The aim is to find the pressure that brings the mean nearest-neighbour distance of BN (zinc blende) to 1.545 Å within 0.001 Å, using PET-MAD-S 1.6 calculations performed in UPET. The available runs are restricted to the settings 0, 4, 8, 12 and 16 GPa.

The initial run is made at 4 GPa and gives 1.555 Å. The last value was too high. Because pressure usually brings the atoms closer together, the search continued at 8 GPa, where the value is 1.550 Å. A linear estimate from the last two runs places the target near 12.0 GPa. The closest setting available, 12 GPa, yields 1.545 Å. This meets the target within the tolerance, and the search is concluded.